Finding a crystal with a wanted electron affinity among films with (100) faces that contain oxygen

The task is to pick from 11 films with (100) faces that contain oxygen the one whose electron affinity is 6.36 eV, to within 0.09 eV. Each candidate in turn is calculated with LDA, using Quantum ESPRESSO 7.5. From earlier calculations, the candidates have these band gaps:

| candidate | crystal structure | film | band gap (eV) |
|---|---|---|---|
| TaNbO5(100) | Pmn2_1 | 9.5 Å | 2.08 |
| Ga2O3(100) | C2/m | 17.7 Å | 2.39 |
| SnO2(100) | I4_1/amd | 8.0 Å | 1.57 |
| AlGaO3(100) | C2/m | 11.5 Å | 3.26 |
| TaAlO4(100) | I-4m2 | 3.8 Å | 4.20 |
| Li3AlGa2O6(100) | C2/m | 8.6 Å | 2.16 |
| TiO2(100) | C2/m | 11.6 Å | 2.80 |
| HfSnO4(100) | Cmmm | 10.1 Å | 1.14 |
| Sr2ZrTiO6(100) | I4/m | 11.1 Å | 3.07 |
| Sr2MgWO6(100) | I4/m | 8.2 Å | 1.83 |
| HfO2(100) | P4_2/nmc | 3.5 Å | 3.91 |

For films with (100) faces that contain oxygen, earlier results show that a larger band gap mostly goes with a smaller electron affinity. This guides the choice.

First comes TiO2(100), with a result of 5.02 eV. The value is too low. Next comes SnO2(100), whose band gap is smaller, at 1.57 eV. It gives 5.59 eV. This lies below the target. We move to a smaller band gap and pick HfSnO4(100) (1.14 eV). It gives 6.39 eV. That matches the target of 6.36 eV. The search ends here.